For LiAlO2 (R-3m), the biaxial strain in the (0001) plane is sought at which the minimum direct gap equals 6.566 eV within a tolerance of 0.020 eV. The calculations use PBEsol in Quantum ESPRESSO. At settings other than -1, -0.5, 0, +0.5 and +1 %, no runs could be done.

A first run is made at 0 %. It gives 6.469 eV. As the value is too low and its dependence on the setting is not yet known, a second calculation is performed at +0.5 %. It yields 6.361 eV. A straight line through the last two runs reaches the target at about -0.45 %. The nearest available setting is -0.5 %, which gives 6.561 eV. The deviation from the target is now within the tolerance, and the search is concluded.